Target lattice parameter c of Zr4WSi5 (R-3m) and the corresponding pressure

The question is at which pressure the lattice parameter c of Zr4WSi5 (R-3m) comes to 44.51 Å, within 0.05 Å. It was answered by calculations with PBEsol using the unnamed code. Calculations can be performed only at the following settings: 0, 2, 4 and 6 GPa.

Initially, a value of 45.12 Å was obtained at 0 GPa. The result up to this point was too high. This, together with the fact that pressure usually shortens the lattice parameters, led to 4 GPa being calculated next, and 44.62 Å was obtained. The change was in the correct direction but insufficient. A run at 6 GPa, further along, gave 44.37 Å. No setting was found to meet the target. Results for 4 GPa and 6 GPa, which are adjacent among the available settings, enclose 44.51 Å, yet both lie outside the tolerance. Linear interpolation places the target near 4.9 GPa. The closest result, 44.62 Å, was obtained for 4 GPa.